The goal is to find the strain along [001] under uniaxial stress at which the mean nearest-neighbour distance for SrCaAl2O6 (P4/mmm) comes to 2.0538 Å, within 0.0002 Å. I ran PBE calculations in VASP at several settings. Keep in mind that runs are only possible at -1.5, -0.75, 0, +0.75 and +1.5 %, so the answer has to be one of those settings.

The first run, at −1.5 %, gives 2.0426 Å. The value so far is too low. Since stretching a crystal usually moves its atoms apart, the next setting to try is 0 %, which gave 2.0522 Å.

That moved the right way but not far enough, so the next run is further on, at +0.75 %. It gives 2.0539 Å. This one is inside the tolerance, which ends the search.